For MoP (NiAs type), the biaxial strain in the (0001) plane is varied until the in-plane stress reaches -8.02 GPa within 0.80 GPa. Each run is an LDA calculation in GPAW 26.7.0. At present, the runs are limited to -2, -1, +1 and +2 %.

The search opens with a run at -1 %, which gives -3.84 GPa.

The value so far is too high. Since more stretching needs more tensile stress, the next run uses -2 %, which gives -8.11 GPa.

With the target of -8.02 GPa met within the tolerance, the search ends.

For exactly -8.02 GPa, interpolation between the runs gives a setting of about -1.98 %.